The in-plane stress of Ga2AsP (P-4m2) as a function of biaxial strain in the (001) plane

At which biaxial strain in the (001) plane does the in-plane stress of Ga2AsP (P-4m2) come to -2.1 GPa, within 0.2 GPa? We answer this with calculations using PBE+D3 in CP2K 2026.2. Calculations were possible only at -1.6, -0.8, +0.8 and +1.6 %.

The first run, at +1.6 %, gives 1.8 GPa. The value so far is too high. Since more stretching needs more tensile stress, the next setting should lie on the side that corrects this, so we try +0.8 %, which gives 1.0 GPa. From the last two runs, a linear estimate gives about -2.30 %. We take the nearest available setting, -1.6 %, and obtain -2.1 GPa. That is close enough to the target of -2.1 GPa, and the search stops after three runs.